Calculations with MACE-MPA-0 in MACE were used to establish at which pressure the lattice parameter c of GaAlAs2 (R3m) comes to 19.63 Å, with a tolerance of 0.01 Å. No settings other than 0, 0.5, 1, 1.5 and 2 GPa are accessible in the calculations.

The first run, at 0 GPa, gave 19.80 Å. It is known that pressure usually shortens the lattice parameters. Because the current value is too high, 0.5 GPa was chosen next, and it yielded 19.75 Å. From a straight line through the last two points, the target is expected at approximately 1.70 GPa, so the nearest available setting, 1.5 GPa, was used next, giving 19.66 Å. Joining the last two results by a straight line puts the target at roughly 1.83 GPa. At 2 GPa, the nearest available setting, the result was 19.62 Å. With this result inside the tolerance, the search was concluded after four runs.